### Adjusting pressure to reach a set lattice parameter a for Sb2O5 (P2_1/c)

Question: at which pressure does the lattice parameter a of Sb2O5 (P2_1/c) reach 9.790 Å, within 0.020 Å? Answered by calculations with SevenNet-0 in SevenNet 0.13.0. The calculations can be done at 0, 2.5, 5 and 10 GPa and at no other settings.

The first calculation, at 0 GPa, yields 9.916 Å.

With the value too high, 2.5 GPa is taken next, since pressure usually shortens the lattice parameters. Obtained: 9.801 Å.

The target was 9.790 Å, and this result is within tolerance. Done.